At which pressure does the elastic constant C11 of LiF (rock salt) come to 243.7 GPa, to within 8.0 GPa? Calculations with PBEsol in VASP 6.6.1 are used to answer this. Calculations are available only at the following settings: 0, 5, 10, 15 and 20 GPa.

Starting at 0 GPa, the value obtained is 132.9 GPa. At the extreme setting used first, the value was too low. This leaves only the settings on one side to be tried. The run at 10 GPa gives 218.5 GPa. From the last two runs, a linear estimate puts the target at about 12.9 GPa. Of the settings available, 15 GPa lies closest, and there the result is 259.6 GPa. Between the neighbouring settings 10 GPa and 15 GPa the result passes the target of 243.7 GPa, but neither setting comes within the tolerance. The setting 15 GPa gives the closest value, 259.6 GPa. Interpolating linearly, the target would be reached at roughly 13.1 GPa.